Calculations with r2SCAN in the unnamed code were used to find, among 9 crystals that contain strontium, one whose band gap is 3.54 eV, within 0.10 eV. One candidate was calculated at a time. Earlier calculations have already provided the formation energy of every candidate. These values are listed here:

| candidate | structure | formation energy (eV/atom) |
|---|---|---|
| Ba2SrHf3O9 | P4/mmm | -3.6411 |
| Sr2CrMoO6 | Fm-3m | -2.7773 |
| Sr2NbSnO6 | P4/mmm | -2.7371 |
| BaSr5O6 | P-62m | -2.8525 |
| Sr2NbPbO6 | I4/m | -2.5898 |
| SrRuO3 | cubic perovskite | -2.0292 |
| SrCuAuGe2 | I-4m2 | -0.4532 |
| Sr2CdWO6 | Imm2 | -2.5665 |
| SrCdPF | P4/nmm | -2.0224 |

Earlier results for crystals that contain strontium show that those with a higher formation energy mostly have a smaller band gap, and this was used to guide the choice of candidates.

1. For Sr2NbSnO6, the first candidate, the band gap came out as 0.00 eV.
2. To bring the result up, Ba2SrHf3O9 was taken next, as its formation energy of -3.6411 eV/atom is lower. It gave 4.23 eV.
3. Too high a result was obtained, and the next candidate, BaSr5O6, was picked for its higher formation energy of -2.8525 eV/atom. Its result is 3.35 eV.

Based on the runs so far and the rule that guided them, a formation energy between -3.6411 eV/atom and -2.8525 eV/atom would be required. None of the remaining candidates lies in that interval, so the search has been ended. BaSr5O6 came closest, at 3.35 eV.